### Tuning TiNiSi2 (P4/mmm) to a wanted Fermi velocity by varying the strain along [001] under uniaxial stress

To find the strain along [001] under uniaxial stress that brings the Fermi velocity of TiNiSi2 (P4/mmm) to 4.226 ×10⁵ m/s (within 0.010 ×10⁵ m/s), I ran a series of LDA calculations with VASP. Only the following settings are available for the runs: 0, +0.8, +1.6 and +2.4 %.

Starting at 0 %, the run gives 4.380 ×10⁵ m/s. Too high on the first try, and that try was already at one end of the range. So the remaining candidates all lie on one side, and the next run uses +1.6 %, giving 4.252 ×10⁵ m/s. Moving on in the same direction, to +2.4 %, gives 4.183 ×10⁵ m/s. So the search finishes without a setting that works. The target 4.226 ×10⁵ m/s lies between the values for the adjacent settings +1.6 % and +2.4 %, and neither is within tolerance. +1.6 % is the nearer of the two at 4.252 ×10⁵ m/s. Drawing a straight line between them gives an estimate of about +1.90 %.